Going through crystals that contain zinc for one with the wanted Debye temperature

Which of these 12 crystals that contain zinc has a Debye temperature of 558 K, give or take 10 K? We work through them one by one with MACE-MPA-0 runs in MACE. Here is the mean atomic mass for every candidate, known before the search:

```json
[
  {"candidate": "Zn5CuO6", "structure": "Cm", "mean atomic mass (u)": 41},
  {"candidate": "ZnCuSn2O6", "structure": "R3", "mean atomic mass (u)": 46},
  {"candidate": "Zn2TeS", "structure": "R3m", "mean atomic mass (u)": 73},
  {"candidate": "Mg3ZnO4", "structure": "R-3m", "mean atomic mass (u)": 25},
  {"candidate": "Zn3CdO4", "structure": "Pm-3m", "mean atomic mass (u)": 47},
  {"candidate": "LiZnGa2", "structure": "P2/m", "mean atomic mass (u)": 53},
  {"candidate": "Zn6Se5S", "structure": "C2/m", "mean atomic mass (u)": 68},
  {"candidate": "Mg2ZnGeO4", "structure": "P4/mmm", "mean atomic mass (u)": 31},
  {"candidate": "ZnCu5O6", "structure": "Amm2", "mean atomic mass (u)": 40},
  {"candidate": "MgZn2P2", "structure": "P-3m1", "mean atomic mass (u)": 43},
  {"candidate": "Zn2AlGa3O8", "structure": "R-3m", "mean atomic mass (u)": 35},
  {"candidate": "Zn2GeO4", "structure": "I-42d", "mean atomic mass (u)": 38}
]
```

For crystals that contain zinc, past results show mean atomic mass and Debye temperature mostly moving in opposite directions: a higher mean atomic mass, a lower Debye temperature. That steers the search.

Starting with ZnCuSn2O6: 400 K. Too low, so we chose Mg3ZnO4, with a lower mean atomic mass of 25 u. It gives 710 K. Going by a linear estimate, the target sits at a mean atomic mass of about 35 u. We ran Zn2AlGa3O8 (35 u), the closest left, and got 564 K. That settles it: this is the crystal we were looking for.